At which biaxial strain in the (001) plane does the mean nearest-neighbour distance of Nb3AsP2 (Cm) reach 2.560 Å, within 0.002 Å? We answer this with calculations using PET-MAD-S 1.6 in UPET. Settings in between cannot be run. The allowed settings are 0, +1.5, +3 and +4.5 %.

We begin with +4.5 %. This gives 2.582 Å. The last result was too high. The next step follows from the fact that stretching a crystal usually moves its atoms apart. We therefore try +1.5 %. The run gives 2.560 Å. This result matches 2.560 Å within the tolerance. So the search is complete.